A search for a target basal-plane Drude plasma energy of MoSi2 (I4/mmm) by adjusting the biaxial strain in the (001) plane

For MoSi2 (I4/mmm), the biaxial strain in the (001) plane is varied until the basal-plane Drude plasma energy reaches 2.297 eV within 0.030 eV, with each run calculated by PBEsol in VASP 6.6.1. At settings other than -2.4, -1.2, 0, +1.2 and +2.4 %, no runs could be done.

We start at −2.4 %, which gives 2.513 eV. With the first run at the limit of the range and its value too high, only the settings on the far side were left to try. −1.2 % came next and gave 2.359 eV. The direction was right, but the step was too small. A run further on, at 0 %, gives 2.207 eV. The target of 2.297 eV lies between the results for −1.2 % and 0 %, which are neighbours among the available settings. Neither result is within the tolerance, so the search found no matching setting. The nearest is −1.2 % at 2.359 eV, and linear interpolation puts the target at about −0.7 %.